**Tuning the biaxial strain in the (0001) plane to reach a chosen mean nearest-neighbour distance in ScGaGe2Te5 (P3m1)**

The goal is a mean nearest-neighbour distance of 2.8940 Å for ScGaGe2Te5 (P3m1), within 0.0020 Å. We look for the biaxial strain in the (0001) plane that gives it. The runs use rVV10 in the unnamed code. Nothing between the listed points is computed. The available settings are -1, 0, +1 and +2 %.

At 0 %, the first run gives 2.8690 Å. Right now we are too low. From physics, stretching a crystal usually moves its atoms apart. So the next run should use +1 %. That run gives 2.8822 Å.

A linear estimate from the last two points puts the target near +1.9 %. We run at +2 %, the closest available setting. That gives 2.8945 Å. This is close enough to 2.8940 Å. We are done, after three runs.